**Which of the crystals with the Heusler structure that contain palladium has the wanted Young's modulus: work so far**

This search covers 10 crystals with the Heusler structure that contain palladium. The aim is a Young's modulus of 96 GPa, with a tolerance of 2 GPa, and the Young's modulus is computed with PET-OMAD-S in UPET 0.3.1 for one candidate at a time. Earlier calculations already give the formation energy for every candidate. These values are collected here.

| candidate | formation energy (eV/atom) |
|---|---|
| LuInPd2 | −0.8130 |
| AuPd2Bi | −0.2056 |
| TiAlPd2 | −0.7749 |
| LiHfPd2 | −0.6292 |
| LiPd2Sn | −0.6691 |
| ScAlPd2 | −0.9548 |
| ScInPd2 | −0.8570 |
| Al2AgPd | −0.4561 |
| AgPd2Bi | −0.1899 |
| YPd2Pb | −0.7058 |

Earlier results for crystals with the Heusler structure that contain palladium show that those with a higher formation energy mostly have a lower Young's modulus. We use this to guide the choice of candidates.

The first candidate is AuPd2Bi, and its Young's modulus comes out as 62 GPa. Since the value is too low, we picked LiPd2Sn, which has a lower formation energy of −0.6691 eV/atom. The result is 49 GPa. Against the rule of thumb, LiPd2Sn takes us further from the target. Clearly the formation energy is not the only factor. Since the value is too low, we picked ScAlPd2, which has a lower formation energy of −0.9548 eV/atom. The result is 96 GPa. That matches the target of 96 GPa within the tolerance, and the search ends after three runs.